# A target maximum gap near the Fermi level among point defects in crystals that contain nitrogen

The goal is to find, among 12 point defects in crystals that contain nitrogen, one with a maximum gap near the Fermi level of 0.497 eV to within 0.100 eV. We compute the maximum gap near the Fermi level candidate by candidate, using PBEsol in the unnamed code.

From earlier calculations we already know the distance to the site's neighbours of each candidate:

```
candidate	crystal structure	defect	mean distance to neighbours (Å)
MgSiN2	Pna2_1	Sb-doped, cell of 32 atoms	2.40
Li4HN	I4_1/a	O-doped, cell of 60 atoms	2.06
YAl2InN4	P-42m	25% C	2.13
SiGeN2O	P2_1	Ga-doped, cell of 30 atoms	1.87
ZnAlNO	Pmc2_1	As-doped, cell of 32 atoms	2.32
Ga3AlN4	P3m1	Zn-doped, +3% biaxial strain in the (0001) plane, cell of 32 atoms	2.04
Ge2SiN4	Pm	6.25% O	1.93
Zn2GaNO2	Cmc2_1	Cd-doped, cell of 36 atoms	2.15
SiN2	Pa-3	Ni-doped, cell of 48 atoms	1.92
MgScGaSnN4	Pm	C-doped, +3.6% biaxial strain in the (100) plane, cell of 32 atoms	2.11
YSc2InN4	I-4m2	Ge-doped, −0.75% biaxial strain in the (001) plane, cell of 40 atoms	2.26
SiGe5N8	I-4	S-doped, cell of 28 atoms	2.26
```

Because earlier results for point defects in crystals that contain nitrogen show a larger distance to the site's neighbours mostly paired with a smaller maximum gap near the Fermi level, the distance to the site's neighbours guides which candidate to try.

Starting with YAl2InN4 with 25% C, we get a maximum gap near the Fermi level of 0.628 eV. The value is too high. A crystal with a larger distance to the site's neighbours is taken next, Cd-doped Zn2GaNO2 (2.15 Å), and gives 0.625 eV. The result exceeds the target, and the search turns to a larger distance to the site's neighbours. The choice is Ge-doped YSc2InN4, at 2.26 Å, which yields 0.558 eV. This is the crystal that meets 0.497 eV, and we stop.